## Crystals of space group P4/mmm screened by density

The search covers 9 crystals of space group P4/mmm. Goal: a density of 2.1 g/cm³, within 0.3 g/cm³. Each candidate is run separately with BLYP in VASP. The mean atomic mass is already known for every candidate:

```
candidate,mean atomic mass (u)
TiAs,61.4
Al2Cu,39.2
TiO,31.9
ZrB,51.0
NbRh,97.9
TiPd,77.1
FePt,125.5
MgSi,26.2
MgTe2,93.2
```

The choice rests on earlier results for crystals of space group P4/mmm. There, the density is mostly higher where the mean atomic mass is higher.

The first candidate is TiAs. Its density comes out as 5.0 g/cm³.

Above target, so TiO is chosen for its lower mean atomic mass of 31.9 u. It yields 3.0 g/cm³.

The last result is above the target, so the search moves to a lower mean atomic mass. MgSi, with 26.2 u, gives 2.3 g/cm³.

Done in three runs: this crystal is the one that was looked for.